### Selection of a crystal with a target minimum direct gap from crystals that contain antimony

This section describes a search among 12 crystals that contain antimony for a minimum direct gap of 0.775 eV, with a tolerance of 0.030 eV. Calculations are performed with RPBE+D3 in VASP 6.6.1, one candidate at a time.

Below, each candidate is listed with its volume per atom from earlier calculations.

| candidate | volume per atom (Å³) |
|---|---|
| B2SbAs (P-4m2) | 16.07 |
| BiSbTeSe2 (R3m) | 30.36 |
| Li3Sb (P6_3/mmc) | 19.09 |
| GaAlSb2 (R3m) | 29.68 |
| Al2SbAs (P-4m2) | 26.35 |
| BiSbTe2Se (R3m) | 32.26 |
| Al4SbAs3 (P3m1) | 24.75 |
| AlSb (wurtzite) | 29.79 |
| InAlSb2 (R3m) | 32.71 |
| InAlSb2 (Pmn2_1) | 32.63 |
| InAlSb2 (P-4m2) | 32.64 |
| Ag3Bi2SbS6 (P-3m1) | 22.19 |

Candidates are selected using a trend found in earlier results for crystals that contain antimony: those with a larger volume per atom mostly have a smaller minimum direct gap. A first calculation is made for InAlSb2 (R3m), yielding 0.370 eV. The last result falls short of the target. A candidate with a smaller volume per atom is therefore calculated: Al2SbAs (26.35 Å³), which yields 0.787 eV. The search ends here, since this crystal reaches the target of 0.775 eV within the tolerance after two runs.